**Finding the biaxial strain in the (11-20) plane that gives Si2GeC3 (P6_3mc) a chosen band gap**

For Si2GeC3 (P6_3mc), which biaxial strain in the (11-20) plane gives a band gap of 2.55 eV, within 0.02 eV? We answer this with calculations in VASP, using HSEsol. The calculations use structures that had previously been relaxed with PBE. Runs are possible at -2.4, -1.6, -0.8 and 0 % and at no other settings.

The first run, at 0 %, gives 2.76 eV.

With the first setting already at the limit of the range and its result too high, every remaining candidate lies on one side. Next in line is -0.8 %, with a result of 2.67 eV.

The last two points, joined by a straight line, reach the target at about -1.87 %. The closest available setting, -1.6 %, gives 2.55 eV.

The value lies inside the tolerance, so the search finishes with three runs.